## Search among crystals that contain bismuth by formation energy

Calculations with PBEsol in GPAW are made, candidate by candidate, to find which of 11 crystals that contain bismuth reaches a formation energy of -1.8284 eV/atom within 0.0700 eV/atom. Known values of mean atomic mass for all candidates are given in the following table.

```
candidate            mean atomic mass (u)
PdPtBiSb (P3m1)                    158.06
Mn2NiCuBiSb (Pmm2)                  93.81
Rb2NaBiF6 (P4/mmm)                  51.69
LiBiS2 (Amm2)                       70.01
Zn3Pt3Bi2 (Pmm2)                   149.92
Au2SnBi2Sb (Pmm2)                  175.39
KLaSnBiO6 (F-43m)                   60.17
Au3Pd2Si3Bi2 (P2/m)                130.60
FeBiCl (Pmn2_1)                    100.09
Ta2AgBiO7 (P4/mmm)                  71.89
GeBiSbS4 (I-4m2)                    75.94
```

A trend is known from earlier results for crystals that contain bismuth: a higher mean atomic mass mostly goes with a higher formation energy. It is applied here to guide the choice.

The first candidate is Au3Pd2Si3Bi2, with a calculated formation energy of -0.0659 eV/atom. A lower mean atomic mass is sought because the last value is too high. The candidate Rb2NaBiF6 (51.69 u) is taken and gives -2.5704 eV/atom. A straight-line estimate through the last two results gives a mean atomic mass of about 75.07 u. The nearest remaining candidate, GeBiSbS4 at 75.94 u, yields -0.2406 eV/atom. A straight line through the last two results puts the target at a mean atomic mass of about 59.41 u. Of the remaining candidates, KLaSnBiO6 comes nearest (60.17 u) and gives -1.8294 eV/atom. The crystal sought is thereby found, and no further candidates are examined.